Among 8 films that contain hafnium, one with an ionisation energy of 3.8 eV, to within 0.1 eV, is sought. Each candidate is calculated in turn with r2SCAN in VASP 6.6.1.

For each candidate, the band gap is known from earlier calculations:

```
candidate       crystal structure    film  band gap (eV)
HfTiO4(010)              P2_12_12  10.1 Å            3.2
ZrHf3O8(100)                 Cmmm  10.3 Å            3.1
HfNbNO3(100)                 P2_1  14.9 Å            2.9
BaHfAs2(11-20)               R-3m   8.0 Å            0.5
HfSiC2(11-20)                P3m1   6.7 Å            1.4
HfTiS4(010)                    Pc   6.2 Å            1.5
HfSiO4(110)              I4_1/amd   9.3 Å            5.1
HfO2(001)                    Pnma   6.5 Å            4.5
```

The choice among films that contain hafnium is guided by earlier results. Within films that contain hafnium, a larger band gap mostly comes with a higher ionisation energy.

For BaHfAs2(11-20), the first candidate, the ionisation energy comes out as 3.5 eV. With the value too low, the next candidate is HfSiC2(11-20), with a larger band gap (1.4 eV). It yields 3.8 eV. The search ends with this crystal, which meets the target of 3.8 eV after two runs.